At which share of Ga replaced by In does the density of AlGa2P3 (Imm2) come to 3.875 g/cm³, within 0.030 g/cm³? Calculations with PET-OMAD-S in UPET answer this. Results are available for 0, 25, 50, 75 and 100 %, and nowhere in between.

The first run, at 100 %, gives 4.101 g/cm³. A first run at the edge of the range gave a value that was too high. Because settings remain on one side only, 50 % is tried next. It gives 3.856 g/cm³. That result is close enough to 3.875 g/cm³, and the search stops after two runs.